Using PBEsol+D3(BJ) in Quantum ESPRESSO 7.5, I searched for the strain along a shortest lattice vector under uniaxial stress that gives As2Te3 (single layer) an ionisation energy of 4.82 eV, within 0.01 eV. The crystal structures had been relaxed with PBEsol before these calculations. I can give results for -1.5, -0.75, 0, +0.75 and +1.5 % only, since these are the settings at which runs are possible.

My first run is at 0 % and yields 4.75 eV. That is too low, and from one run I cannot tell which way to go, so I make a second run at -0.75 %. It gives 4.70 eV. The last two runs, joined by a straight line, point to about +1.05 %. I take +0.75 % as the nearest setting and obtain 4.78 eV. A linear estimate gives about +1.50 %. The nearest setting to that is +1.5 %, where the result is 4.82 eV. This is within the tolerance, so I stopped after four runs.

For reference, here are all of these runs in the order in which I carried them out.

| strain (%) | ionisation energy (eV) |
|---|---|
| 0 | 4.75 |
| -0.75 | 4.70 |
| 0.75 | 4.78 |
| 1.5 | 4.82 |